### Density of InFeCo2 (Heusler) as a function of biaxial strain in the (001) plane

Task: find the biaxial strain in the (001) plane at which InFeCo2 (Heusler) has a density of 8.906 g/cm³, give or take 0.010 g/cm³. Each run uses PET-OMat-S in UPET 0.3.1. Runs are only possible at -1.5, 0, +1.5 and +3 %.

At 0 %, the starting point, the value is 8.996 g/cm³.
So far the value is too high. Since stretching a crystal usually lowers its density, the search moves to +1.5 %. The result is 8.908 g/cm³.
That is close enough to 8.906 g/cm³. The search stops after two runs.